The task: find, among 15 crystals of space group Fd-3m, a crystal whose maximum zone-centre phonon frequency without LO shift is 209 cm⁻¹, within 20 cm⁻¹. Each candidate gets its own PBE calculation in the unnamed plane-wave code.

From earlier calculations, each candidate has the following volume per atom:

```
candidate,volume per atom (Å³)
La2Si2O7,11.60
LiReO4,14.29
Ge3Sb4,29.38
CsS2O6,11.45
NaTl,28.39
NaTe2O6,15.94
Ge3As4,23.09
SnS2,24.47
LiAl,16.05
NaIn,26.02
RbTe2O6,16.22
NaAu,20.58
In3O4,14.77
KTe2O6,16.10
AgPO3,10.02
```

Earlier results on crystals of space group Fd-3m point to a trend: where the volume per atom is larger, the maximum zone-centre phonon frequency without LO shift is mostly lower. This trend guides the choice.

1. We begin the search with In3O4 and obtain 436 cm⁻¹.
2. That is too high, so we turn to a crystal with a larger volume per atom: NaAu, with 20.58 Å³. It gives 192 cm⁻¹.

This is the crystal we are looking for, so the search stops here.